The density of MgCoO2 (R-3m) as a function of pressure

The aim is to find the pressure that brings the density of MgCoO2 (R-3m) to 5.33 g/cm³, to within 0.01 g/cm³. Calculations use PBEsol in the unnamed plane-wave code. Only the settings 0, 2, 4, 6 and 8 GPa are available for runs.

At 0 GPa, the first result is 5.22 g/cm³. The value so far is too low. Since pressure raises the density, the next run uses 2 GPa, which gives 5.27 g/cm³. Next, a linear estimate: about 4.4 GPa. The nearest available setting is 4 GPa, and it gives 5.33 g/cm³. This lies within the tolerance of the target, so the search ends after three runs.